Finding the strain along [0001] under uniaxial stress for a target transverse strain in GaInN2 (P3m1)

The question is at which strain along [0001] under uniaxial stress the transverse strain of GaInN2 (P3m1) reaches -0.09 %, within 0.03 %. Calculations with PBEsol in Quantum ESPRESSO answer it. The available settings are limited to -1, -0.5, +0.5 and +1 %.

The first run is at +1 %. It gives -0.23 %.

The current value is too low. From physics, a crystal that is stretched in one direction usually shrinks across it. The search therefore moves to -0.5 %. This run gives 0.16 %.

By a linear estimate, the target lies at about +0.46 %. We take the nearest available setting, +0.5 %. The result is -0.11 %.

This value is close enough to -0.09 %. The search ends after three runs.